### Sc3Al2N5 (R-3m): finding the biaxial strain in the (0001) plane that gives a target density

We sought the biaxial strain in the (0001) plane at which the density of Sc3Al2N5 (R-3m) reaches 4.287 g/cm³, within 0.020 g/cm³. The density was calculated with PBE in VASP. Only -4.5, -3, -1.5 and 0 % are available as settings for the runs.

Starting at −3 %, we obtain 4.384 g/cm³. It is known that stretching a crystal usually lowers its density. The result so far was too high, so the next setting was 0 %. This gave 4.168 g/cm³.

The linear estimate is −1.7 %. The nearest setting we can use is −1.5 %. It gives 4.274 g/cm³. This lies within the tolerance, which ends the search after three runs.